Problem: find the biaxial strain in the (0001) plane at which the band gap of CaZn2P2 (P-3m1) reaches 2.111 eV within 0.008 eV. The band gap is calculated with PBEsol0 in PySCF. Structures: relaxed with PBEsol prior to these calculations. Calculations are available only at the following settings: -2, -1, 0, +1 and +2 %.

A first calculation at 0 % returns 2.067 eV. Result below target, direction unknown. Second run at -2 %: 2.111 eV. With this result the target of 2.111 eV is reached within the tolerance, and the search stops.